For Ba3ZrSn2O9 (P4/mmm), we need the pressure at which its band gap comes to 2.07 eV within 0.03 eV. We find it with PBEsol runs in GPAW. Any run has to use one of 0, 2, 4, 6 and 8 GPa.

Starting at 0 GPa, the calculation yields 1.51 eV. Since the opening run used a limiting setting and its value was too low, only one side is left to try. Running 4 GPa next gives 1.79 eV. The linear estimate from the last two runs is about 8.0 GPa. At 8 GPa, the nearest setting available, the result is 2.05 eV. With 2.05 eV at 8 GPa, the target of 2.07 eV is met after three runs.